A crystal with an ionisation energy of 5.192 eV, to within 0.080 eV, is to be found among 13 films with (110) faces that contain selenium. Each candidate is calculated in turn with PBE in GPAW. Listed below, for each candidate, is the mean nearest-neighbour distance as obtained in earlier calculations.

```
candidate      crystal structure                     film  mean nearest-neighbour distance (Å)
Pb2SeS(110)               P4/mmm                    9.2 Å                               2.9427
GeSe2(110)                 I-42d                   15.0 Å                               2.3539
GePbSe2(110)              P4/mmm                   11.9 Å                               2.7091
BeSe(110)            zinc blende                   14.6 Å                               2.2154
Zn3Se2S(110)                   –   12 Å, S at the surface                               2.3900
BaSe(110)              rock salt                    9.4 Å                               3.1751
YPbPSe(110)               P4/mmm                    5.9 Å                               2.8044
GaAgSe2(110)               I-42d                    8.6 Å                               2.4608
Na2Se(110)                     –  10 Å, Na at the surface                               2.8919
PbSe(110)              rock salt                    4.4 Å                               2.8508
CaSe(110)              rock salt                   10.5 Å                               2.9095
CdSe(110)            zinc blende                    4.4 Å                               2.5937
Hg3TeSe2(110)                  –   7 Å, Se at the surface                               2.7265
```

Among films with (110) faces that contain selenium, a larger mean nearest-neighbour distance has mostly been found together with a lower ionisation energy in earlier results, and the selection was guided accordingly.

1. The calculation for the first candidate, CaSe(110), yields 4.296 eV.
2. Since the value is too low, a candidate with a smaller mean nearest-neighbour distance is chosen. CdSe(110) (2.5937 Å) gives 5.762 eV.
3. A straight line through the last two results puts the target at a mean nearest-neighbour distance of about 2.7165 Å. Of the remaining candidates, GePbSe2(110) comes closest with 2.7091 Å, and it gives 4.452 eV.

The search was stopped after three runs. A mean nearest-neighbour distance between 2.5937 Å and 2.7091 Å is expected for the wanted crystal, as inferred from the results collected and from the rule followed in the search. None of the candidates left untried lies in that interval. Of the crystals computed, CdSe(110) came closest, with 5.762 eV.